**Pressure and the volume per atom of BaZrN2 (P4/nmm)**

This section determines the pressure at which the volume per atom of BaZrN2 (P4/nmm) reaches 18.38 Å³, within 0.10 Å³. The question is answered by calculations with BLYP in the unnamed code. The set of permitted settings comprises 0, 4, 8, 12 and 16 GPa and nothing beyond these.

An initial calculation at 8 GPa yields 17.80 Å³. The result so far is too low. The relation that pressure lowers the volume per atom determines the side on which the search continues, and the calculation at 0 GPa yields 19.15 Å³. Drawing a straight line through the two most recent runs gives an estimate of about 4.6 GPa. Of the available settings, 4 GPa lies nearest, and the run there gives 18.41 Å³. The value falls within the accepted tolerance, which brings the search to an end after three runs.